# Finding the share of P replaced by N that gives GaAlP2 (P-4m2) a chosen density

Suppose we want the density of GaAlP2 (P-4m2) to be 4.366 g/cm³, within 0.090 g/cm³. At which share of P replaced by N does this happen? We find out through calculations with PBE, run in VASP. Only 0, 25, 50, 75 and 100 % are available as settings for the runs, and any answer must be chosen from among them.

A first run at 0 % gives us 3.155 g/cm³. Since the first run sat at the edge of the available settings and its value was too low, all remaining candidates lie on one side. Of these, 50 % comes next, and it gives 3.834 g/cm³. The last two runs define a straight line that crosses the target at around 89 %. At 100 %, the closest setting to that, the result is 4.625 g/cm³. If we draw a straight line through the two most recent results, it meets the target near 84 %. We therefore run at 75 %, the closest available setting, and get 4.185 g/cm³. The search stops at this point because the target 4.366 g/cm³ falls between the results of the neighbouring settings 75 % and 100 %, and both lie outside the tolerance. The closer one is 75 %, giving 4.185 g/cm³. Interpolating along a straight line between the two results places the target at about 85 %.